Using r2SCAN in the unnamed code, we look for a crystal with a Drude plasma energy of 4.884 eV, within 0.100 eV, among 15 crystals that contain titanium. The candidates are calculated one by one.

We start from the Fermi velocity of each candidate, which earlier calculations provide. The values are collected below.

```
candidate  structure  mean Fermi velocity (×10⁵ m/s)
TiCu2         P6/mmm                             4.3
Ti2NiW        P4/mmm                             3.5
TiNbGe          P3m1                             3.2
TiNbN2          Pmm2                             2.9
TiMoGe2         P4mm                             5.5
TiCuPtW         P4mm                             2.2
TiMo2      CdI2 type                             4.1
HfTiC            R3m                             3.2
TiTa3           Cmmm                             3.5
Ti2CuAg         P3m1                             2.0
Ti2AlPt         P3m1                             2.7
KTiS2          P-3m1                             2.6
TiIrRuW         P4mm                             3.0
Hf2TiN          Cmmm                             3.2
TiCuRuW         P4mm                             4.1
```

For crystals that contain titanium, a higher Fermi velocity mostly goes with a higher Drude plasma energy, according to earlier results. This helps us decide which candidate to try.

First we calculate TiMoGe2 and obtain 5.168 eV. That is too high, so the next candidate should have a lower Fermi velocity: TiCu2, with 4.3 ×10⁵ m/s. It gives 5.203 eV. The result for TiCu2 is further off, although the rule of thumb said otherwise. This shows that the Fermi velocity does not tell the whole story. We go on. We need a lower result, which points to a lower Fermi velocity. TiMo2, with 4.1 ×10⁵ m/s, gives 5.969 eV. This goes against the rule of thumb: TiMo2 takes us further from the target. Clearly the Fermi velocity is not the only factor, and the search goes on. We need a lower result, which points to a lower Fermi velocity. TiNbGe, with 3.2 ×10⁵ m/s, gives 3.794 eV. The value is too low, so we choose Ti2NiW, which has a higher Fermi velocity of 3.5 ×10⁵ m/s. The calculation gives 4.886 eV. We are within the tolerance now, so the search stops here with this crystal after five runs.